Here we look for a pressure that brings the density of Zn4TeSe2S (Pmm2) to 5.450 g/cm³. The tolerance is 0.020 g/cm³. The runs use PBEsol in Quantum ESPRESSO. The calculations can be done at 0, 1, 2 and 4 GPa. No other settings are available.

The first try is at 0 GPa, and it gives 5.282 g/cm³. With the value too low, we look to what we know: pressure raises the density. This points to 2 GPa, which gives 5.440 g/cm³. Good, that is within the tolerance. No more runs are needed.